# Finding the biaxial strain in its plane that gives Nb5S8 (single layer) the film height we want

Which biaxial strain in its plane gives Nb5S8 (single layer) a film height of 9.560 Å, to within 0.010 Å? We find out by calculating with PBE in VASP. We can only run calculations at 0, +0.8, +1.6 and +3.2 %, so those are the settings we have to work with.

We start at +3.2 % and get 9.404 Å. Starting at an end of the range, we get a value that is too low. That leaves one direction to search in. +1.6 % comes next and gives 9.505 Å. We take a linear estimate through the last two runs: about +0.73 %. The nearest available setting, +0.8 %, gives 9.556 Å. We are within the tolerance now, so we can stop. In total it takes three runs.